Calculations with PBEsol in the unnamed code are used to find a share of La replaced by Y for La2O3 (P-3m1). At that setting, the static permittivity should equal 26.4 within 0.4. Calculations are available only at the following settings: 0, 25, 75 and 100 %.

A first calculation at 25 % yields 25.3. The value is below the target. The direction to move is not yet known, so we try 100 %. The result is 19.5. The last two runs define a straight line. It meets the target at roughly 11 %. The closest setting available is 0 %, with a result of 26.6. The result is close enough to 26.4. The search is complete after three runs.